At which strain along [001] under uniaxial stress does the density of TaNb4Ru5 (P2/m) reach 11.33 g/cm³, within 0.01 g/cm³? I answer this with PBEsol calculations in VASP. Calculations can be run at 0, +0.8, +1.6 and +2.4 %, but not at values in between or beyond these.

The first run, at +2.4 %, gives 11.27 g/cm³. At this point the result was too low. It is known that stretching a crystal usually lowers its density, so the next run used +1.6 % and gave 11.30 g/cm³. Drawing a straight line through the last two points, I expect the target at about +0.80 %. The run at +0.8 %, the nearest setting, gives 11.33 g/cm³. The search is complete after three runs, as the result falls within the tolerance.